Goal: the biaxial strain in the (0001) plane where MgBr2 (CdI2 type)'s minimum direct gap comes to 5.064 eV, within 0.010 eV. Calculations are done with r2SCAN in Quantum ESPRESSO. The structures come from an earlier relaxation with PBE+D3(BJ). The available settings are -1, -0.5, 0, +0.5 and +1 %, and no others.

First run: 0 %. Result: 5.094 eV. This is too high. One run does not show which way to go. So a second run is made at -0.5 %. It gives 5.167 eV. Wrong direction. The next run is at +1 %, on the other side. It gives 4.951 eV. The results at 0 % and +1 % bracket the target. The next run is at +0.5 %, which lies in between. It gives 5.022 eV. No setting meets the target. The settings 0 % and +0.5 % are neighbours, and 5.064 eV lies between their results. Neither is close enough. The nearest is 0 %, which gives 5.094 eV. Linear interpolation puts the target at about +0.21 %.